The target is a longitudinal speed of sound of 6.0 km/s, with a tolerance of 0.1 km/s. There are 10 crystals with the wurtzite structure to choose from. We calculate them one at a time, with r2SCAN in GPAW 26.7.0. Each candidate has a known mean atomic mass. The following table lists them.

| candidate | mean atomic mass (u) |
|---|---|
| GeSn | 95.7 |
| CdSe | 95.7 |
| HgSe | 139.8 |
| InSb | 118.3 |
| AlP | 29.0 |
| InAs | 94.9 |
| GaP | 50.3 |
| HgTe | 164.1 |
| ZnTe | 96.5 |
| ZnSe | 72.2 |

Earlier work on crystals with the wurtzite structure gives us a hint. If the mean atomic mass is higher, the longitudinal speed of sound is mostly lower. We follow this hint when choosing.

The search starts at HgTe. There the longitudinal speed of sound is 2.7 km/s.

This result is too low. So we pick a crystal with a lower mean atomic mass. We choose ZnSe, whose mean atomic mass is 72.2 u. It gives 4.5 km/s.

The target is higher than this. We move to a crystal with a lower mean atomic mass. That is AlP, at 29.0 u. The result is 8.2 km/s.

A straight line through the last two results puts the target at a mean atomic mass of about 54.7 u. Of the remaining candidates, GaP comes nearest (50.3 u), and it gives 6.3 km/s.

After four runs, the search has not found the crystal it was looking for. The search rule and the results so far both point to a mean atomic mass between 50.3 u and 72.2 u. We checked the remaining candidates against this range. None of them falls inside it. For comparison, the closest result was 6.3 km/s, for GaP.